The biaxial strain in the (0001) plane is sought at which the effective electron mass of Ga4SeS3 (P3m1) comes to 0.625 mₑ (tolerance 0.020 mₑ). Method: PBE+D3 in VASP. The crystal structures were relaxed beforehand with PBE+D3(BJ). Runs are possible only at -1.6, 0, +0.8 and +1.6 %.

Start at 0 %, which gives 0.175 mₑ. Too low, so a probe at -1.6 % follows and gives 0.613 mₑ. This lies within the tolerance. Done after two runs.